## Adjustment of strain along [100] under uniaxial stress to reach a prescribed volume per atom for BaSrTi2O6 (Imm2)

At which strain along [100] under uniaxial stress does the volume per atom of BaSrTi2O6 (Imm2) come to 12.50 Å³, within 0.02 Å³? This is answered by PBEsol calculations carried out in Quantum ESPRESSO 7.5. Only -1.2, 0, +1.2 and +2.4 % are supported as settings for new runs.

A first run is made at 0 %, giving 12.30 Å³. It is known that stretching a crystal usually gives it more volume. With the current value too low, +1.2 % was therefore chosen next, and 12.40 Å³ was obtained. From a straight line through the last two results, the target is expected at about +2.4 %. The run at +2.4 %, the nearest possible, gives 12.51 Å³. Since the target is reached within the tolerance, the search is complete.